# Which of the crystals that contain selenium has the required effective hole mass

Among 9 crystals that contain selenium, we want the one whose effective hole mass lies within 0.020 mₑ of 0.357 mₑ. We calculate the effective hole mass for one candidate at a time with vdW-DF-cx, using SIESTA 5.4.2. The table below lists the band gap of each candidate, taken from earlier calculations.

```
candidate       structure  band gap (eV)
SrIn2Se4             Cccm            1.6
Ga4TeSe3             P3m1            0.5
Zn3Cd3Te2Se2S2         Pc            0.8
BeCdSeS              P3m1            1.0
MoTeSe             P6_3mc            0.6
Ge4TeSe3               Pm            0.5
Ga3InSe3S            P3m1            0.6
Na5InSe2S2           P2_1            1.7
Cd4TeSe3               Cm            0.5
```

In earlier results for crystals that contain selenium, candidates with a larger band gap mostly showed a larger effective hole mass. That trend guides the selection here.

The calculation for Na5InSe2S2, our first candidate, returns 0.605 mₑ.

To bring the value down toward the target, we try a smaller band gap. SrIn2Se4, at 1.6 eV, gives 0.640 mₑ.

With SrIn2Se4, the value moved further from the target, which the rule of thumb did not predict. Band gap alone is not enough, so we keep searching. Since the value is too high, the next choice is Zn3Cd3Te2Se2S2, whose band gap of 0.8 eV is smaller. It yields 0.211 mₑ.

The last two results, joined by a straight line, indicate a band gap of about 1.1 eV. The next candidate is therefore BeCdSeS, whose band gap of 1.0 eV is closest, and the calculation gives 0.361 mₑ.

This crystal falls within the tolerance of the target, so the search ends with it.